For AlAs (zinc blende), the biaxial strain in the (111) plane giving a strain normal to the plane of -0.5 % within 0.1 % is searched for, using PBEsol as implemented in VASP. The settings considered here are restricted to -2, -1, +1 and +2 %.

The search is begun at -2 %, where 1.1 % is found. It is known that a crystal that is stretched in a plane usually gets thinner across it. With the current value too high, the calculation was therefore repeated at -1 %, which yielded 0.6 %. From a straight line through the two most recent results, the target is expected at about +1.2 %. The run is made at +1 %, the nearest available setting, and gives -0.5 %. The target is thus reached within the tolerance, and the search was completed after three runs.